The band gap of Zr3Hf2Se3S7 (P3m1) depends on the biaxial strain in the (0001) plane. Runs with PBE in GPAW are used to find where it comes to 0.572 eV, within 0.040 eV. All calculations start from structures that had been relaxed with rev-vdW-DF2. Runs can only be done at -3, -1.5, 0, +1.5 and +3 %. Nothing in between is available.

We start at 0 % and obtain 0.399 eV. The first value lies below the target. Which way to move is not yet known, so a second run follows at -3 %, with 0.000 eV. A straight line through the last two runs reaches the target at about +1.3 %. The nearest available setting is +1.5 %, which gives 0.595 eV. That is close enough to the target of 0.572 eV, so the search stops here after three runs.